Target: a mean nearest-neighbour distance of 2.54 Å (within 0.03 Å) among 15 crystals of space group R3m. Candidates are calculated one at a time with PBE+D3 using CP2K 2026.2. The mean atomic mass is already known for each candidate:

| candidate | mean atomic mass (u) |
|---|---|
| In4As3P | 89.4 |
| Ga2AsN | 57.1 |
| GaInSbP | 84.3 |
| AlBP2 | 24.9 |
| GeSiC2 | 31.2 |
| Cd5Hg3SeS7 | 91.7 |
| Al5In2As5P2 | 57.2 |
| Li2Sn2C3 | 41.0 |
| CdHgTeSe | 129.9 |
| GaBSbAs | 69.3 |
| Ga3In2As4P | 76.9 |
| GaInSeS | 73.9 |
| AlInP2 | 50.9 |
| CuInS2 | 60.6 |
| BiSbTe3 | 142.7 |

In earlier results for crystals of space group R3m, those whose mean atomic mass is higher mostly have a larger mean nearest-neighbour distance. The selection follows this rule, restricted to crystals of space group R3m.

1. First candidate: GeSiC2, giving 1.78 Å.
2. The next candidate, CdHgTeSe, has a higher mean atomic mass of 129.9 u and gives 2.72 Å.
3. Too high: the search moves to a lower mean atomic mass, choosing Cd5Hg3SeS7 (91.7 u). The result is 2.56 Å.

With this result the crystal meets the target of 2.54 Å, after three runs in all.